Young's modulus across crystals that contain lead and choice of a crystal with the wanted value

Calculations with MACE-MPA-0 (MACE) were run on one candidate after the other to find which of 12 crystals that contain lead has a Young's modulus of 55.3 GPa, with a tolerance of 5.0 GPa. From earlier calculations, the formation energy is already known for every candidate. These values are collected below.

| candidate | formation energy (eV/atom) |
|---|---|
| FePb2H6 (Fm-3m) | 0.147 |
| Ba3Nb2PbO9 (P-3m1) | -2.709 |
| Sr2GePbO6 (P4/mmm) | -2.022 |
| HfTaPb2O6 (P4/mmm) | -2.469 |
| Pb6SeS5 (C2/m) | -0.547 |
| Pb4SeS3 (Pm-3m) | -0.545 |
| BaZr2PbO6 (Pmm2) | -2.983 |
| Si2Ge2PbC (Imm2) | 0.405 |
| SrSn2PbO6 (Fm-3m) | -1.926 |
| Cu6PbSb (P4/mmm) | 0.167 |
| Ti4Pt4SnPb3 (P-43m) | -0.584 |
| Ge4Pb (I-4m2) | 0.142 |

In earlier results for crystals that contain lead, a higher formation energy usually came with a lower Young's modulus. Candidates were selected with this in mind. The search opens with FePb2H6, whose Young's modulus comes out at 18.6 GPa. Below target. Next is Ti4Pt4SnPb3, chosen for its lower formation energy (-0.584 eV/atom), with the result 102.2 GPa. Next, Ge4Pb is chosen, since its formation energy of 0.142 eV/atom lies nearest to -0.174 eV/atom, where a straight line through the last two results meets the target. It gives 55.7 GPa. Because this result lies within the tolerance, this crystal is the one sought, identified after three runs.